The question is which of 12 crystals that contain silicon has a density of 4.694 g/cm³, to within 0.200 g/cm³. The density is calculated for one candidate at a time with LDA in the unnamed plane-wave code. The mean atomic mass is available for all the candidates, as follows.

| candidate | structure | mean atomic mass (u) |
|---|---|---|
| VSi | rock salt | 40 |
| CoPt2W2Si4 | P3m1 | 103 |
| Pd4PtRuSi6 | I-42m | 74 |
| HfSi2GeSn2N8 | Pm | 47 |
| ZrSiGe2S8 | C2/m | 43 |
| RuSi | CsCl type | 65 |
| Ni7Si2Ge2 | P3m1 | 56 |
| Si9Ge3N16 | P1 | 25 |
| SiGe2C | R3m | 46 |
| Co3PdSi8 | Cmmm | 42 |
| ZrRuSiN | R3m | 59 |
| MoSiGe | I4mm | 66 |

Among crystals that contain silicon, a higher mean atomic mass has mostly gone with a higher density in earlier results. The search uses this as a guide.

First up is CoPt2W2Si4, which gives 11.193 g/cm³. That is too high, so a crystal with a lower mean atomic mass is next: SiGe2C, whose mean atomic mass is 46 u. It gives 4.850 g/cm³. That is the one. Two runs in all.